The question was at which share of Ga replaced by Al the lattice parameter c of GaP (wurtzite) would be 6.394 Å, with a tolerance of 0.001 Å. It was answered by runs with PET-OMat-S in UPET 0.3.1. The runs were restricted to the following settings: 0, 16.7, 66.7, 83.3 and 100 %.

At 66.7 %, the starting point, the result was 6.382 Å. Because the value was too low and the direction of change was not yet known, 16.7 % was tried next, with a result of 6.394 Å. The result lay within the tolerance around the target of 6.394 Å, so no further run was made.